To find a crystal with a minimum direct gap of 3.03 eV, within 0.10 eV, among 11 crystals that contain titanium, the candidates are calculated successively with PBEsol in VASP.

The candidates, together with their formation energies from earlier calculations, are listed below.

| candidate | structure | formation energy (eV/atom) |
|---|---|---|
| HfTiSe4 | P2_1/m | -1.1258 |
| TiO2 | P6_222 | -3.0384 |
| ZrHf2TiO8 | C222 | -3.4774 |
| ZrTiSi2O8 | Pmm2 | -2.7404 |
| CaZrTiPbO6 | F-43m | -2.8449 |
| Ti2SeN2 | Cmc2_1 | -1.2261 |
| TiSnO4 | P6_3mc | -2.1837 |
| HfTi2Pb3O9 | Pmm2 | -2.4901 |
| HfTiO4 | I4_1md | -3.3682 |
| PbTiO3 | Amm2 | -2.4133 |
| ZrTi2GeO8 | I-4m2 | -2.6226 |

For crystals that contain titanium, earlier results suggest that a higher formation energy usually accompanies a smaller minimum direct gap, and the candidates are chosen with this in mind. For ZrTi2GeO8, the first candidate, the calculation yields 1.81 eV. Being too low, this value points to a crystal with a lower formation energy. ZrHf2TiO8, with -3.4774 eV/atom, is calculated next and gives 3.00 eV. This identifies the crystal sought, and the search concludes after two runs.